The target is a band gap of 0.85 eV for In2S3 (R-3m), within 0.01 eV, and the setting to find is the biaxial strain in the (0001) plane. The runs used r2SCAN+rVV10 in VASP. Runs are possible only at -1.5, -0.75, 0, +0.75 and +1.5 %.

The first setting is 0 %. The result is 0.95 eV. This is above the target, and the direction is not yet known. A second run at +0.75 % gives 0.90 eV. The linear estimate from the last two runs is about +1.50 %. The closest setting available is +1.5 %, giving 0.85 eV. The result is within the tolerance. The search is finished after three runs.